Among 11 crystals that contain zirconium, one with an effective electron mass of 0.86 mₑ (tolerance 0.02 mₑ) is sought. Candidates are calculated one by one using PBE in the unnamed plane-wave code. The band gap of each candidate is known from earlier calculations and is listed below.

| candidate | structure | band gap (eV) |
|---|---|---|
| ZrHfO4 | I4_1/a | 4.308 |
| BaSrZr2O6 | Pm | 3.276 |
| Ba3SrZr4O12 | Im-3m | 3.212 |
| SrZrAg2S4 | Cmm2 | 1.112 |
| Ca2ZrSnO6 | I4/m | 3.990 |
| BaSr3Zr4O12 | Im-3m | 3.285 |
| NaYZr2O6 | Fm-3m | 2.479 |
| ZrHfO4 | P4/mmm | 3.303 |
| ZrHfSi2O8 | Pm | 4.221 |
| Zr2HfSnO8 | Pmm2 | 2.436 |
| ZrHfPb2O6 | Fm-3m | 2.364 |

In earlier results for crystals that contain zirconium, band gaps and effective electron masses mostly moved in the same direction: a larger band gap, a larger effective electron mass. This trend guides the selection here. Starting with Ba3SrZr4O12, the calculated effective electron mass is 0.51 mₑ. Since the result is below target, Ca2ZrSnO6 is chosen for its larger band gap of 3.990 eV. It gives 0.54 mₑ. The result is too low. ZrHfO4 (I4_1/a), with a larger band gap (4.308 eV), follows and gives 0.86 mₑ. That matches the target of 0.86 mₑ, so this crystal is the one sought. The search is complete after three runs.